Question: which biaxial strain in the (001) plane gives WO3 (ReO3 type) a minimum direct gap of 1.485 eV, within 0.010 eV? It is answered by runs with PBEsol in VASP. Runs can be done only at 0, +0.8, +1.6 and +2.4 %.

To begin, 0 % is tried, giving 1.612 eV. At the outermost setting the value was already too high. The remaining settings therefore all lie on one side, and +0.8 % comes next, giving 1.575 eV. Next comes +2.4 %, the available setting nearest to +2.75 %, where a straight line through the last two runs reaches the target. It gives 1.463 eV. Between +0.8 % and +2.4 % the result crosses the target, so the next run is at +1.6 %. It gives 1.522 eV. Final answer: none of the settings works. The results for +1.6 % and +2.4 %, two neighbouring settings, bracket the target of 1.485 eV, but both lie outside the tolerance. The best is +2.4 %, with 1.463 eV. Linear interpolation reaches the target at roughly +2.10 %.